### Target formation energy: a search among crystals that contain niobium

Which of the 12 crystals that contain niobium has a formation energy of -2.94 eV/atom, to within 0.04 eV/atom? The formation energy is calculated for one candidate at a time with MACE-MPA-0+D3(BJ) in MACE 0.3.16. The mean atomic mass of each candidate is already known and is listed below.

| candidate | mean atomic mass (u) |
|---|---|
| LaScNb2O8 (C2) | 41 |
| BaSrNb4O12 (P2/m) | 44 |
| NbAlO4 (Pnc2) | 31 |
| LiNbAlBiO6 (Pm) | 43 |
| Li2TaNbO6 (C2/c) | 38 |
| Na2TaNbO6 (Fm-3m) | 42 |
| TiNbI8 (C2) | 116 |
| TaNbTl2O6 (P4/mmm) | 78 |
| YNbSi2O8 (I-4m2) | 30 |
| NbAsO4 (Pnna) | 39 |
| Na3LiNb4O12 (C2) | 32 |
| NbSbO4 (Pnna) | 46 |

In earlier results for crystals that contain niobium, crystals whose mean atomic mass is higher mostly have a formation energy that is higher as well. This trend steers the search.

The search starts with TiNbI8. Its formation energy comes out at -0.97 eV/atom. Since the value is too high, Na3LiNb4O12 is tried next because of its lower mean atomic mass of 32 u. Its result is -2.56 eV/atom. The result lies above the target. We therefore move to a lower mean atomic mass and try YNbSi2O8 (30 u), which gives -3.06 eV/atom. The last result is short of the target, so the search moves to NbAlO4, which has a higher mean atomic mass (31 u). It returns -2.92 eV/atom. The result for NbAlO4, -2.92 eV/atom, lies close enough to -2.94 eV/atom, and the search ends after four runs.